Among indium vacancies, a crystal with the wanted defect formation energy

Goal: find, among 10 indium vacancies, a crystal whose defect formation energy is 3.81 eV give or take 0.20 eV. Method: PET-OMat-S+D3(BJ), code: UPET 0.3.1, one crystal per run. For each candidate, the outward shift of the neighbours is known from earlier calculations and is given in the following table.

| candidate | crystal structure | defect | mean outward shift of neighbours (Å) |
|---|---|---|---|
| In2HgTe4 | I-4 | In vacancy (site 1 of 2), cell of 34 atoms | -0.81 |
| ZnIn2S4 | P6_3mc | In vacancy (4-fold site), cell of 41 atoms | -0.38 |
| Al2GaInSb4 | Pm | In vacancy, cell of 31 atoms | -0.51 |
| AlIn5N6 | P3m1 | In vacancy (site 1 of 5), cell of 35 atoms | 0.15 |
| InAs | zinc blende | In vacancy, cell of 31 atoms | -0.45 |
| Al2Ga3In3N8 | Cm | In vacancy (site 3 of 3), cell of 31 atoms | 0.08 |
| Sc2AlInN4 | P2/m | In vacancy, cell of 31 atoms | 0.04 |
| YSc2InN4 | I-4m2 | In vacancy, cell of 31 atoms | 0.10 |
| Al3In2Sb5 | R3m | In vacancy (site 1 of 2), cell of 29 atoms | -0.52 |
| Al3InP4 | P3m1 | In vacancy, cell of 31 atoms | -0.38 |

To pick candidates we lean on earlier results for indium vacancies: those with a larger outward shift of the neighbours mostly have a higher defect formation energy.

We start with the In vacancy in In2HgTe4, which gives 2.42 eV.

Too low. The next candidate is the In vacancy in Al3In2Sb5, with a larger outward shift of the neighbours of -0.52 Å, and it gives 1.87 eV.

The result for the In vacancy in Al3In2Sb5 moved away from the target, against the rule of thumb, so the outward shift of the neighbours is not all that counts. We carry on with the search. To bring the value up we choose a larger outward shift of the neighbours: the In vacancy in Sc2AlInN4 has 0.04 Å and gives 4.70 eV.

Too high. The next candidate is the In vacancy in ZnIn2S4, with a smaller outward shift of the neighbours of -0.38 Å, and it gives 3.89 eV.

This is close enough to the target of 3.81 eV, and the search ends with this crystal after four runs.